I looked for a crystal among 12 crystals that contain nitrogen with an energy of the first bright exciton of 3.725 eV within 0.050 eV, calculating one candidate at a time with HSE06+BSE in VASP. The crystal structures had been relaxed with HSE06+D3 before these calculations.

The refractive index at 589 nm with excitons for each candidate, from earlier calculations:

| candidate | refractive index at 589 nm, with excitons |
|---|---|
| CuCN (P6mm) | 2.5 |
| AsNF2 (Cmc2_1) | 1.8 |
| H4CSN2 (Pmc2_1) | 2.0 |
| AgCN (P6mm) | 2.1 |
| TeH4CN2 (P2_1/c) | 2.0 |
| H4CSN2 (P2_1/c) | 1.8 |
| AsPN2F4 (Cm) | 1.7 |
| AgC2N3 (Cmcm) | 2.0 |
| H4CSN2 (P-42_1m) | 1.8 |
| H4SeCN2 (Pnma) | 2.0 |
| CuC2N3 (Cmcm) | 2.3 |
| H4CSN2 (Pnma) | 2.0 |

Earlier results for crystals that contain nitrogen point to a rule that holds for most of them: a higher refractive index at 589 nm with excitons goes with a lower energy of the first bright exciton. The candidates were picked on that basis.

For CuC2N3, the first candidate, the result is 3.316 eV. The value is too low, so a lower refractive index at 589 nm with excitons is needed. AgCN, at 2.1, gives 3.453 eV. A linear estimate through the last two results puts the refractive index at 589 nm with excitons at about 1.7. The nearest remaining crystal, AsPN2F4 at 1.7, gives 4.421 eV. Too high. I moved to a higher refractive index at 589 nm with excitons with H4CSN2 (Pmc2_1) (2.0), which gives 3.744 eV. That meets the target of 3.725 eV, and the search stops after four runs.